The density of TiNbN2 (P4/mmm) is to be brought to 6.68 g/cm³, with a tolerance of 0.02 g/cm³, by varying the biaxial strain in the (100) plane. All values are obtained from rev-vdW-DF2 calculations in CP2K 2026.2. Only a limited set of settings is available for the calculations, namely -2, -1, 0, +1 and +2 %.

At 0 %, the calculation yields 6.85 g/cm³. It is known that stretching a crystal usually lowers its density. With the current value too high, the setting is therefore moved to +2 %, and 6.67 g/cm³ is obtained. The required value, 6.68 g/cm³, is reproduced within the tolerance, and the search is concluded.